This section finds the biaxial strain in the (0001) plane that gives Mo2Se3S (P3m1) a band gap of 1.32 eV. The tolerance is 0.02 eV. G0W0@PBE calculations in VASP are used. The geometries used here come from a prior r2SCAN+D3(BJ) relaxation. Calculations can be done at -3, -1.5, 0 and +1.5 % only.

The search begins at 0 %, which gives 1.16 eV. The value is too low, and the direction is not yet known. A run at +1.5 % gives 0.90 eV. A straight line through the last two runs reaches the target at about −0.9 %. The nearest available setting is −1.5 %. It gives 1.26 eV. We go further in the same direction, to −3 %. The result is 1.32 eV. This lies within the tolerance. The search stops here, after four runs.

The full list of runs is given below, in run order.

| strain (%) | band gap (eV) |
|---|---|
| 0 | 1.16 |
| 1.5 | 0.90 |
| −1.5 | 1.26 |
| −3 | 1.32 |